**Locating a wanted elastic constant C33 among crystals of space group R-3**

The elastic constant C33 of 8 crystals of space group R-3 is calculated one by one with rigid-ion Morse in LAMMPS 22 Jul 2025 until one comes within 5 GPa of 314 GPa.

For each candidate, the volume per atom is already known from earlier calculations and is given below.

```
candidate     volume per atom (Å³)
Sc2O3                       12.370
BaSnO3                      16.202
ZnSnO3                      11.221
ZnGeO3                       9.727
Sc4ZrTi2O12                 11.407
Ba2Zr2Ge3O12                12.546
ZrZnO3                      11.722
ScAlO3                      10.029
```

Since earlier results for crystals of space group R-3 show that those with a larger volume per atom mostly have a lower elastic constant C33, the volume per atom of each candidate offered a guide to where its elastic constant C33 would lie. The search starts with Sc4ZrTi2O12, which gives an elastic constant C33 of 293 GPa. This is below the target, and ZnSnO3 is chosen next for its smaller volume per atom of 11.221 Å³. It yields 232 GPa. Against the rule of thumb, ZnSnO3 took the result further from the target. The volume per atom is therefore not all that matters, and the search proceeds. With the value too low, a candidate with a smaller volume per atom follows. ZnGeO3, whose volume per atom is 9.727 Å³, gives 317 GPa. The search ends here, as this crystal is the one that was looked for.